Looking among crystals of space group Cc for one with a given band gap

The question is which of 8 crystals of space group Cc has a band gap of 1.7 eV, within 0.1 eV. The band gap is calculated for one candidate at a time with PBE in VASP 6.6.1.

The candidates and their formation energies, as obtained in earlier calculations, are as follows:

| candidate | formation energy (eV/atom) |
|---|---|
| Mg2ScVO6 | −2.7214 |
| InSbTe3 | −0.1323 |
| Hf3MoN2 | −1.0622 |
| NbSnBi | −0.0491 |
| Au2BiSbTe4 | −0.0962 |
| FeCoB2 | −0.3618 |
| Al2Se3 | −0.8453 |
| TiWO5 | −2.4696 |

The choice of candidates is guided by earlier results for crystals of space group Cc, in which a higher formation energy has mostly gone together with a smaller band gap.

1. Mg2ScVO6 was calculated first and gives a band gap of 2.2 eV.
2. Being too high, this calls for a candidate with a formation energy that is higher. TiWO5, at −2.4696 eV/atom, gives 2.1 eV.
3. As the result lies above the target, the search continues with Hf3MoN2, where the formation energy is higher at −1.0622 eV/atom, and obtains 0.0 eV.

Going by the results so far and the rule that guided the search, the crystal we want should have a formation energy somewhere between −2.4696 eV/atom and −1.0622 eV/atom, but none of the candidates still untried falls in that range. The closest result came from TiWO5, at 2.1 eV, so this is where the search ends after three runs.